Tuning the electron affinity of GeS (single layer) by strain along the line at right angles to a shortest lattice vector under uniaxial stress

At what strain along the line at right angles to a shortest lattice vector under uniaxial stress does GeS (single layer) have an electron affinity of 3.54 eV, within 0.01 eV? Calculations with LDA in CP2K answer this. Calculations are available only at the following settings: -1.2, 0, +1.2 and +2.4 %.

A first calculation at +2.4 % returns 3.61 eV. Too high a value at the very first setting, which lies at one end of the range, leaves settings on one side only. Of these, +1.2 % is tried next and gives 3.58 eV.

A straight line through the last two runs reaches the target at about -0.4 %. The nearest available setting is 0 %, which gives 3.54 eV. That result meets the target of 3.54 eV within the tolerance, so no further runs are needed.